Calculations with r2SCAN in GPAW are run on one candidate at a time to find which of 11 crystals that contain barium has a band gap of 2.840 eV, within 0.200 eV. Earlier calculations supply the formation energy for the candidates, tabulated here.

```json
[
  {"candidate": "BaNaZrBiO6 (P4/nmm)", "formation energy (eV/atom)": -2.41},
  {"candidate": "Ba2CdS3 (Pnma)", "formation energy (eV/atom)": -1.91},
  {"candidate": "BaHfAl2O6 (I-42m)", "formation energy (eV/atom)": -3.12},
  {"candidate": "BaGe2 (CdI2 type)", "formation energy (eV/atom)": -0.58},
  {"candidate": "Ba2TaBiO6 (Fm-3m)", "formation energy (eV/atom)": -2.73},
  {"candidate": "BaZnGeSb2 (P-6m2)", "formation energy (eV/atom)": -0.36},
  {"candidate": "Ba2PdO3 (Immm)", "formation energy (eV/atom)": -2.14},
  {"candidate": "BaLi2 (P6/mmm)", "formation energy (eV/atom)": 0.04},
  {"candidate": "BaPd2As2 (P4/mmm)", "formation energy (eV/atom)": -0.84},
  {"candidate": "BaSrF4 (P4/nmm)", "formation energy (eV/atom)": -4.17},
  {"candidate": "Ba4ZrHf2TiO12 (P4/mmm)", "formation energy (eV/atom)": -3.55}
]
```

In crystals that contain barium, as earlier results show, a smaller band gap mostly accompanies a higher formation energy. The search uses this as a guide. A first calculation, for BaZnGeSb2, gives 0.000 eV. That is too low. The next candidate has a lower formation energy: Ba2PdO3 (-2.14 eV/atom), which gives 0.286 eV. As the value is below the target, BaSrF4 is chosen next for its lower formation energy of -4.17 eV/atom. It yields 7.298 eV. The straight line through the two latest results meets the target at a formation energy near -2.88 eV/atom. The next candidate, Ba2TaBiO6 (-2.73 eV/atom), returns 2.997 eV. The result is close enough to the target, and the search among crystals stops here.